Which of 9 crystals of 5 elements has an effective hole mass of 1.080 mₑ, within 0.040 mₑ? The effective hole mass is calculated with PBE in VASP, one candidate at a time. From earlier calculations, the candidates have the following values of band gap.

| candidate | structure | band gap (eV) |
|---|---|---|
| K2SnPbICl5 | Pmmm | 1.094 |
| LiAlSiGeO6 | C2 | 4.041 |
| Al6GaInB4As12 | P1 | 0.462 |
| Al3GaB2AsP5 | Cm | 0.757 |
| MgZn3Si2Sn2N8 | C2 | 1.376 |
| ZrHfTiPb3O9 | Cm | 2.787 |
| Al8In2Sb2As3P5 | Cm | 0.512 |
| Al5GaInAs6P | Cm | 1.132 |
| LaMgTlMoO6 | F-43m | 1.152 |

The choice is guided by earlier results for crystals of 5 elements: in these, a larger band gap mostly accompanies a larger effective hole mass.

1. First, Al6GaInB4As12 is calculated, giving 0.167 mₑ.
2. This is too low, so a crystal with a larger band gap is taken next: MgZn3Si2Sn2N8, whose band gap is 1.376 eV. It gives 1.201 mₑ.
3. The last two results, joined by a straight line, point to a band gap near 1.269 eV. The closest remaining candidate, LaMgTlMoO6 (1.152 eV), gives 1.068 mₑ.

This lies within the tolerance of the target, and the crystal is the one looked for. The search ends after three runs.